The shear strain between [1-100] and [11-20] at which AlGaSbAs (R3m) attains a mean nearest-neighbour distance of 2.5137 Å, within 0.0004 Å, is sought through calculations with PBE+D3(BJ) in CP2K. Results are available solely for 0, +1.5, +3 and +4.5 %.

Initially, at 0 %, the value is 2.5220 Å. With the first run at the end of the range already too high, the remaining candidates lie on one side. Of these, +3 % comes next and gives 2.5165 Å. A linear estimate places the target at about +4.5 %. The run at the nearest setting, +4.5 %, yields 2.5135 Å. As this lies within the tolerance, no further runs are needed. The search took three runs.

A complete list of the runs, in the order made, follows.

```json
[
  {"strain (%)": 0, "mean nearest-neighbour distance (Å)": 2.5220},
  {"strain (%)": 3, "mean nearest-neighbour distance (Å)": 2.5165},
  {"strain (%)": 4.5, "mean nearest-neighbour distance (Å)": 2.5135}
]
```